I used PET-OMat-S in UPET to find which of 11 crystals that contain arsenic reaches a volume per atom of 27.2 Å³. The tolerance was 0.5 Å³, and each run covered one candidate.

The candidates and their known mean atomic mass:

| candidate | structure | mean atomic mass (u) |
|---|---|---|
| Al6Sb3As2P | Pmm2 | 59.00 |
| Al4In2As3P3 | P3m1 | 54.60 |
| Al3Ga2InAs6 | P3m1 | 65.40 |
| CoAsP | P2_1 | 54.94 |
| Al3Ga2Sb2As3 | R3m | 68.87 |
| GaInBiAs | Pmm2 | 117.11 |
| In4AsP3 | Cm | 78.39 |
| Nb4AsP3 | Pmm2 | 67.43 |
| Al2In2AsP3 | P3m1 | 56.43 |
| TiAl2GaSb2As2 | Pmm2 | 70.61 |
| B3AsPN | P3m1 | 25.39 |

Earlier results for crystals that contain arsenic show that those with a higher mean atomic mass mostly have a larger volume per atom. I used that to choose among the candidates.

1. The first candidate is Al4In2As3P3. Its volume per atom comes out as 24.0 Å³.
2. The result is below the target. I moved to a crystal with a higher mean atomic mass, Al3Ga2InAs6 with 65.40 u. It comes out at 24.6 Å³.
3. The last two results, on a straight line, reach the target at a mean atomic mass near 112.20 u. Among the candidates left, GaInBiAs is nearest with 117.11 u. It comes out at 31.6 Å³.
4. A straight line through the last two points suggests a mean atomic mass of about 84.61 u. So I took In4AsP3, at 78.39 u, the closest remaining match. That gives 27.2 Å³.

So this is the crystal that meets 27.2 Å³.